## Finding a wanted linear thermal expansion coefficient at 300 K among crystals that contain tantalum

Calculations with PET-OMAD-S in UPET 0.3.1 are run on 9 crystals that contain tantalum, one after the other, until one has a linear thermal expansion coefficient at 300 K of 6.56 ×10⁻⁶/K within 0.10 ×10⁻⁶/K.

The bulk modulus of each candidate is known from earlier calculations:

| candidate | structure | bulk modulus (GPa) |
|---|---|---|
| Ta3Sb | Pm-3n | 187.8 |
| BaTaO3 | cubic perovskite | 192.3 |
| TaSiAs | P4/nmm | 162.3 |
| TaMo3 | Fm-3m | 241.6 |
| Ta3Au | Pm-3n | 194.8 |
| TaMo3 | Cmmm | 239.3 |
| TaNb3Ru4Sb4 | P-43m | 172.5 |
| TaV2N3 | R32 | 310.6 |
| TaNbC2 | P-3m1 | 286.5 |

For crystals that contain tantalum, a higher bulk modulus mostly goes with a smaller linear thermal expansion coefficient at 300 K. The choice of candidate follows this.

A first calculation on BaTaO3 gives 5.58 ×10⁻⁶/K. To bring the value up, a crystal with a lower bulk modulus is chosen. This is TaSiAs (162.3 GPa), which gives 8.31 ×10⁻⁶/K. Drawing a straight line through the last two results gives a bulk modulus near 181.5 GPa. Next is Ta3Sb, with 187.8 GPa. It gives 7.80 ×10⁻⁶/K. The search stopped after three runs. According to the results and the search rule, the wanted bulk modulus lies between 187.8 GPa and 192.3 GPa. No untried candidate has a bulk modulus in this range. The closest result was 5.58 ×10⁻⁶/K, for BaTaO3.